### Finding a crystal with a required mean nearest-neighbour distance among crystals of space group R-3

In this example we ask which of 10 crystals of space group R-3 has a mean nearest-neighbour distance of 2.17 Å, within 0.04 Å. The mean nearest-neighbour distance is calculated for one candidate at a time, using r2SCAN in VASP. We already know the mean atomic mass of all candidates. It is listed below.

```
candidate,mean atomic mass (u)
KAsF6,29
La2YGaO6,53
TiTeH2O6,27
MgSnB2O6,26
MnZnC2O6,24
TaAl10Cu,43
TlMo6S8,69
Ba2LaSbO6,63
TiZnF6,28
Li2MgC2O6,14
```

Earlier results for crystals of space group R-3 show that those with a higher mean atomic mass mostly have a larger mean nearest-neighbour distance. We use this trend to guide our choice.

1. For the first run we choose MnZnC2O6, and obtain 1.46 Å.
2. The result lies below the target. We therefore turn to La2YGaO6, which has a higher mean atomic mass of 53 u, and obtain 2.10 Å.
3. Since the value is too low, the next candidate should have a higher mean atomic mass. We take Ba2LaSbO6 (63 u) and find 2.19 Å.

Its value matches the target of 2.17 Å within the tolerance, so this crystal is the one we sought.